The aim here is to find the biaxial strain in the (100) plane that gives CdCoCl4 (C2/m) a volume per atom of 22.65 Å³, within 0.06 Å³. I ran the calculations with rev-vdW-DF2 in VASP 6.6.1. The available settings are -1.2, 0, +1.2 and +2.4 %. No runs are possible between or beyond these values.

The search began at +1.2 %, with a result of 22.78 Å³. At this point the result was too high. It is known that stretching a crystal usually gives it more volume, and that told me which side to search on. The next setting was -1.2 %, with a result of 22.16 Å³. Since the target falls between the runs at -1.2 % and +1.2 %, I chose 0 %, between the two. It gave 22.47 Å³. This search ended without a match. 0 % and +1.2 % are next to each other among the available settings, and their results enclose 22.65 Å³, yet both fall outside the tolerance. I record +1.2 % as the closest, with 22.78 Å³. Interpolating linearly between them puts the target at about +0.7 %.